Finding the strain along [11-20] under uniaxial stress at which WMoS4 (P-6m2) reaches a target volume per atom

We look for the strain along [11-20] under uniaxial stress at which WMoS4 (P-6m2) has a volume per atom of 17.582 Å³. A difference of 0.030 Å³ is allowed. The runs use PBE+D3(BJ) in GPAW. Only a fixed set of settings can be used. These are -2.4, -1.2, 0, +1.2 and +2.4 %.

We start at −2.4 %. The result is 17.052 Å³. From physics we know that stretching a crystal usually gives it more volume. The current value is too low, so we move to −1.2 %. The result is 17.193 Å³. A straight line through the last two runs reaches the target at about +2.1 %. The nearest available setting is +2.4 %. It gives 17.593 Å³. This is close enough to 17.582 Å³. The search ends after three runs.